The search seeks, among 8 crystals that contain phosphorus, one with a band gap of 1.25 eV to within 0.09 eV, calculating each candidate in turn with LAK in VASP 6.6.1. Earlier calculations provide the mean nearest-neighbour distance for every candidate, as shown below.

| candidate | mean nearest-neighbour distance (Å) |
|---|---|
| Al6P5N (P31m) | 2.1828 |
| In4P3N (P-43m) | 2.3899 |
| Ga2In2SbAs2P (Pm) | 2.5570 |
| LaRu2P2 (I4/mmm) | 2.5281 |
| GaBP2 (R3m) | 2.0910 |
| In2AsP (P3m1) | 2.6223 |
| TaPO5 (P4/nmm) | 1.6075 |
| AlGaPN (P3m1) | 2.0836 |

The choice is guided by earlier results for crystals that contain phosphorus, in which the band gap is mostly smaller where the mean nearest-neighbour distance is larger. For LaRu2P2, the first candidate, the band gap comes out as 0.00 eV. Since the value is too low, Al6P5N follows, with its smaller mean nearest-neighbour distance of 2.1828 Å. The result is 2.28 eV. The last two results, joined by a straight line, point to a mean nearest-neighbour distance near 2.3388 Å. Among those left, In4P3N at 2.3899 Å is closest, and it gives 0.28 eV. The results so far and the search rule place the sought crystal at a mean nearest-neighbour distance between 2.1828 Å and 2.3899 Å, but none of the remaining candidates falls in this range. The closest result, 0.28 eV, was obtained for In4P3N.